At which strain along [11-20] under uniaxial stress does ScZnInO4 (R3m) have a maximum zone-centre phonon frequency without LO shift of 604.0 cm⁻¹? A deviation of up to 0.4 cm⁻¹ is accepted. The search uses SevenNet-l3i5+D3(BJ) calculations run in SevenNet 0.13.0. Calculations can be performed at -2.4, -1.6, -0.8 and 0 % and at no other setting.

The first run is made at -0.8 %. It gives 602.9 cm⁻¹. This is below the target. A second point is needed to see the trend. It is taken at 0 % and gives 602.3 cm⁻¹. By a straight line through the last two points, the target lies near -2.27 %. -2.4 % is the nearest setting available. It yields 612.3 cm⁻¹. The target lies between the results at -2.4 % and -0.8 %. The next run is at -1.6 %, between the two. It gives 605.0 cm⁻¹. Between -1.6 % and -0.8 % there is no further setting. Their results enclose the target of 604.0 cm⁻¹. Each result is outside the tolerance. The nearest is -1.6 %. It gives 605.0 cm⁻¹. The target would be reached at about -1.22 % on a straight line.